The question is which biaxial strain in the (001) plane brings the maximum atomic spin moment of CoAs (Pnma) to 0.306 μB, within 0.005 μB. Calculations with PBE in GPAW 26.7.0 answer it. The available settings are -3, -1.5, 0, +1.5 and +3 %. No others can be run.

At 0 %, the first result is 0.265 μB. That is too low. The direction is not yet clear, so a second run follows at +1.5 %. It gives 0.207 μB. A straight line through the last two runs reaches the target near -1.1 %. The nearest available setting is -1.5 %. It gives 0.292 μB. The direction was right, the step too short. So the search continues to -3 %. The result is 0.304 μB. The value falls inside the tolerance. The search took four runs in all.